We search for the pressure that brings the Drude plasma energy of Be (hcp) to 5.814 eV ± 0.010 eV. All runs use PBEsol in GPAW 26.7.0. Runs are possible only at 0, 4, 8, 12 and 16 GPa.

The first run, at 0 GPa, gives 5.666 eV. The first run was at an end of the available range, and the result came out too low. This leaves settings on one side only. The next choice is 8 GPa, which gives 5.771 eV. From a straight line through the last two points, the target lies at about 11.3 GPa. The run at 12 GPa gives 5.820 eV. This is within the tolerance, so the search ends.